## Setting the lattice parameter b of ScNbSi (Fmmm) by adjusting the share of Si replaced by Al

Using r2SCAN as run in VASP, calculations are performed for ScNbSi (Fmmm) at several values of the share of Si replaced by Al until its lattice parameter b lies within 0.0100 Å of 8.8836 Å. For this question, the available settings are 0, 8.33, 12.5 and 25 %. Runs at any setting in between cannot be made.

As a starting point, a run at 0 % yields 8.8057 Å. The search began at one of the two extreme settings, and the value obtained there was too low. This leaves only the settings on a single side as options, and 12.5 % was run next. It gave 8.8557 Å. By a linear estimate from the two most recent runs, the target lies at about 19.5 %. The calculation at the nearest available setting, 25 %, gives 8.9033 Å. Between the neighbouring settings 12.5 % and 25 %, the result passes through the target of 8.8836 Å, but neither setting itself lies within the tolerance. A straight line between their results suggests the target would be reached at about 19.8 %. The closest actual result is that of 25 %, namely 8.9033 Å.